# Target formation energy search across crystals that contain scandium

Which of 16 crystals that contain scandium reaches a formation energy of -1.174 eV/atom, within 0.060 eV/atom? We compute candidates one by one using PET-OMat-S in UPET.

The mean nearest-neighbour distances of the candidates come from earlier calculations and are listed below.

```
candidate             mean nearest-neighbour distance (Å)
ScAlBr2Cl4 (P-1)                                   2.4186
Sc2TiRu3 (P-3m1)                                   2.7017
Sc3Ga2N5 (C2/m)                                    2.1354
ScAl3Ga2N6 (Cm)                                    1.9329
ScAlInN3 (Cm)                                      1.9874
Sc2AlGa3N6 (P2/m)                                  2.1308
Sc3AlGaN5 (Imm2)                                   2.1469
ScMn6Ge2Sn4 (P6/mmm)                               2.6239
ScGaN2 (R-3m)                                      2.1901
YSc6InN8 (C2/m)                                    2.2544
Mg3ScAg4 (Im-3m)                                   2.9262
Mg2ScTaS6 (Fm-3m)                                  2.6069
YScGe (I4/mmm)                                     2.9553
YScSi (I4/mmm)                                     2.9242
ScZr2Al (Heusler)                                  3.0136
Sc2Al4GaBN8 (I-4m2)                                1.8548
```

The choice follows a trend from earlier results: in crystals that contain scandium, the mean nearest-neighbour distance and formation energy mostly rise together, so a larger mean nearest-neighbour distance points to a higher formation energy.

The calculation for ScZr2Al, our first pick, gives -0.123 eV/atom.

Too high. We pick Sc3Ga2N5 with a smaller mean nearest-neighbour distance of 2.1354 Å and obtain -1.151 eV/atom.

This crystal is the one the search looks for, so it stops here.